For Al2BN3 (P6_3mc), what pressure gives a density of 3.45 g/cm³ within 0.01 g/cm³? Calculations with PBEsol, done in VASP 6.6.1, will tell us. The available settings are 0, 4, 8 and 12 GPa. Any answer therefore has to be one of these values.

A first run at 0 GPa returns 3.29 g/cm³. The result so far is too low. Since pressure raises the density, the next setting should lie on the side that corrects this, so we ran 4 GPa, which gave 3.34 g/cm³. Drawing a straight line through the last two results, we expect the target near 12.8 GPa. We take the closest setting we can, 12 GPa, and get 3.45 g/cm³. The value is within the tolerance, which completes the search after three runs.